How the pressure sets the lattice parameter a of Pt7Si4 (Imm2)

Our target is a lattice parameter a of 3.7325 Å for Pt7Si4 (Imm2), within 0.0010 Å, and the setting to vary is the pressure. Each run is an optB88-vdW calculation in SIESTA. Only certain settings are open to the calculations here, namely 0, 2, 4 and 8 GPa.

We begin at 0 GPa, which yields 3.7407 Å. So far the value is too high. Since pressure usually shortens the lattice parameters, the next setting to try is 2 GPa, which gives 3.7323 Å.

This falls within the tolerance of the target, and the search ends after two runs. To hit 3.7325 Å exactly, interpolation between the runs suggests a setting of about 1.95 GPa.